For SiO2 (Fd-3m), the task is to tune the strain along [001] under uniaxial stress until the band gap is 10.06 eV to within 0.01 eV. The calculations were done with GLLB-SC in GPAW. The atomic positions and cells were relaxed with r2SCAN first, and the calculations here were run on those structures. Only 0, +1.2, +2.4 and +3.6 % are available as settings for the runs, so intermediate values can't be checked directly.

The first run, at 0 %, gives 10.15 eV. Since the first run used an extreme setting and its value was too high, the search can only move one way from there. The next run, with +1.2 %, gave 10.12 eV. Drawing a straight line through the last two results puts the target at roughly +3.6 %. The closest available setting, +3.6 %, gives 10.00 eV. Going by a straight line through the previous two points, the target should be near +2.4 %. At +2.4 %, the nearest setting on offer, the result is 10.07 eV. That sits within the tolerance of the target, so no further runs are needed. Total: four runs.